Among 9 crystals of three elements, we look for a density of 7.335 g/cm³, within 0.300 g/cm³. The density of each candidate is calculated in turn, with PBE in Quantum ESPRESSO. The mean atomic mass of all candidates is known beforehand and is given in the table.

| candidate | structure | mean atomic mass (u) |
|---|---|---|
| LiGaO2 | R-3m | 27 |
| Ta4NbC5 | I4/mmm | 88 |
| TiBO3 | R-3c | 21 |
| Al3InP4 | R3m | 40 |
| K4I2O | I4/mmm | 61 |
| SrMnSn2 | I4/mmm | 95 |
| AgAuSn | I4/mmm | 141 |
| Pb6SeS5 | P-3m1 | 124 |
| GaInS3 | R-3 | 56 |

Earlier results for crystals of three elements suggest a trend: a higher mean atomic mass usually comes with a higher density. The choice of candidates follows this trend.

Our first calculation is for SrMnSn2, with a result of 5.547 g/cm³. Since we are below the target, we move to a higher mean atomic mass. The candidate is Pb6SeS5 (124 u), and it gives 7.453 g/cm³. This crystal is the one we were looking for, since its result lies within the tolerance of the target.